# Which biaxial strain in the (0001) plane brings the volume per atom of Na5BrCl4 (R-3m) to a set value?

We look for the biaxial strain in the (0001) plane that brings the volume per atom of Na5BrCl4 (R-3m) to 23.09 Å³, with a tolerance of 0.06 Å³. Each run uses PBEsol in VASP 6.6.1. You can run the calculation only at -2.4, -1.2, 0, +1.2 and +2.4 %.

The search begins at +2.4 %, which gives 23.25 Å³. The current value is too high. From physics we know that stretching a crystal usually gives it more volume, so 0 % is the sensible next choice. It yields 22.66 Å³. A straight line through the last two runs reaches the target at about +1.7 %. The nearest available setting is +1.2 %, which gives 22.96 Å³. The target of 23.09 Å³ lies between the results for +1.2 % and +2.4 %, which are neighbours among the available settings. Neither result falls within the tolerance, so the search ends without a match. The closest is +1.2 % with 22.96 Å³, and linear interpolation puts the target at about +1.7 %.